We seek the biaxial strain in the (001) plane that brings the mean nearest-neighbour distance of PbZrO3 (Amm2) to 2.1007 Å, within 0.0009 Å, using PBE calculations in VASP. The admissible settings are -3, -2, -1 and 0 %, and no others.

At 0 %, the first run gives 2.1134 Å. The value so far is too high. Since stretching a crystal usually moves its atoms apart, the next setting is -1 %, on the side this indicates. It gives 2.1074 Å. The last two runs, joined by a straight line, put the target near -2.1 %. Run at -2 %, the closest available: 2.1013 Å. This is within the tolerance, and the search ends.

Summary of runs in the sequence carried out:

| strain (%) | mean nearest-neighbour distance (Å) |
|---|---|
| 0 | 2.1134 |
| -1 | 2.1074 |
| -2 | 2.1013 |